The question was which of 11 crystals that contain scandium has a minimum direct gap of 3.26 eV, within 0.10 eV. The minimum direct gap was calculated with SCAN in VASP 6.6.1, for one candidate at a time. Listed below is the mean nearest-neighbour distance of each candidate, taken from earlier calculations.

```
candidate       structure  mean nearest-neighbour distance (Å)
YScN2              P4/mmm                                2.355
LaScSi2O7              C2                                1.731
ScAuSn       half-Heusler                                2.779
KScZr2O6             Amm2                                2.093
YSc3InN5             Imm2                                2.270
Ba2ScNbO6           Fm-3m                                2.206
ScAlN2             P4/mmm                                2.154
Sc3Al3Ga2N8            Pm                                1.931
ScAlO3             I4/mcm                                1.907
ScGaB2N4            P-42m                                1.734
LiScO2           I4_1/amd                                2.101
```

Earlier results for crystals that contain scandium show that those with a larger mean nearest-neighbour distance mostly have a smaller minimum direct gap, and this was used to guide the choice of candidates. The first calculation was done for ScAuSn and gave a minimum direct gap of 1.56 eV. Too low a result was obtained, and the next candidate, YScN2, was picked for its smaller mean nearest-neighbour distance of 2.355 Å. Its result is 0.43 eV. The rule of thumb did not hold for YScN2: its result lies further from the target. So more than the mean nearest-neighbour distance counts, and further candidates were calculated. To bring the result up, ScAlO3 was taken next, as its mean nearest-neighbour distance of 1.907 Å is smaller. It gave 3.21 eV. The target of 3.26 eV is met within the tolerance, so this crystal is the one that was sought.